Finding the biaxial strain in the (0001) plane that gives GaIn3Se3S (P3m1) a chosen density

Here we look for the biaxial strain in the (0001) plane at which the density of GaIn3Se3S (P3m1) equals 5.38 g/cm³, within 0.02 g/cm³, based on LDA calculations in SIESTA. Runs are available only at the following settings: -3, -1.5, 0, +1.5 and +3 %.

At −3 %, the starting point, the result is 5.59 g/cm³. So far the result is too high. It is known that stretching a crystal usually lowers its density, which points the search toward −1.5 %. That run gives 5.48 g/cm³. A linear estimate from the last two runs points to about −0.1 %. The run is made at 0 %, the nearest available setting, and yields 5.39 g/cm³. The result lies within the tolerance, and the search is finished.